This entry seeks the biaxial strain in the (001) plane at which SrLaCuO4 (Cmmm) has a density of 6.555 g/cm³. A deviation of 0.008 g/cm³ is accepted. The runs use PBEsol in Quantum ESPRESSO 7.5. Each run must use one of the settings -2.4, -1.6, -0.8 and 0 %.

Starting at -1.6 % gives a value of 6.613 g/cm³. The value so far is too high. It is known that stretching a crystal usually lowers its density. The next setting is chosen on the side this points to. That setting is -0.8 %. It gives 6.556 g/cm³. This is close enough to the target. No further runs are needed.